# Matching a required volume per atom within a set of crystals that contain bromine

Here the search runs over 11 crystals that contain bromine. The aim is a volume per atom of 14.06 Å³, within 1.00 Å³, and each candidate is calculated separately with PBE+D3(BJ) in VASP. Before any calculation, we have the mean atomic mass of each candidate, as listed below.

```
candidate            mean atomic mass (u)
AgBr (rock salt)                    93.89
H4BrN (P-43m)                       16.32
RbBr (rock salt)                    82.69
LiBr (rock salt)                    43.42
H2C3Br (P2_1/c)                     19.66
CsBr (CsCl type)                   106.41
Si2Br3 (P-3m1)                      59.18
Se3Br (I4/mmm)                      79.20
H2SeBr (P4/mmm)                     40.22
CrSBr (Pmmn)                        54.65
Hf2Pd2Se2Br2O3 (P1)                 85.05
```

In earlier results for crystals that contain bromine, the crystals whose mean atomic mass is higher mostly have a volume per atom that is larger. This trend guides the choice.

Starting with CrSBr, we find a volume per atom of 21.69 Å³.

Since the value is too high, the next candidate is H2SeBr, with a lower mean atomic mass of 40.22 u. Its result is 14.00 Å³.

This crystal satisfies the search, which ends here after two runs.